What we set out to find was the pressure that brought the minimum direct gap of BaTiO3 (Amm2) to 1.90 eV within 0.02 eV, using PBEsol calculations in VASP. Only the settings 0, 2.5, 5 and 10 GPa are admissible for the calculations.

We opened with a run at 0 GPa. It returned 2.37 eV. That first run, at the outermost setting, gave a value that was too high. Nothing lay past it, so we went the other way to 5 GPa, and the result was 2.09 eV.

From the last two runs, a linear estimate gave about 8.4 GPa. We could not run exactly there, so we took 10 GPa and got 1.91 eV. That was within the tolerance, so we stopped there.